A crystal with a minimum direct gap of 1.35 eV, within 0.06 eV, was sought among 10 crystals of space group Cm. The minimum direct gap was calculated for one candidate after another with PBEsol in VASP 6.6.1. The crystal structures had been relaxed with r2SCAN before these calculations were made.

Known values of the mean atomic mass for all candidates are listed below.

| candidate | mean atomic mass (u) |
|---|---|
| B4PN3 | 15 |
| Hf2Si2SO7 | 46 |
| Al5InP6 | 36 |
| Zn5HgSe2S4 | 68 |
| ScAlGa4N6 | 36 |
| Al3Ga4As7 | 63 |
| Cd4Te3Se | 114 |
| Ga5InP6 | 54 |
| Sc3AlGa2N6 | 32 |
| Al6SbAs3P2 | 48 |

For crystals of space group Cm, a higher mean atomic mass has been found in earlier results to go mostly with a smaller minimum direct gap. The choice was guided by this. The first candidate taken was Zn5HgSe2S4, and its minimum direct gap came out as 0.80 eV. Too low a result was obtained, and the next candidate, Al6SbAs3P2, was picked for its lower mean atomic mass of 48 u. Its result is 1.37 eV. With this value the target of 1.35 eV is reached within the tolerance, and this crystal was taken as the answer after two runs.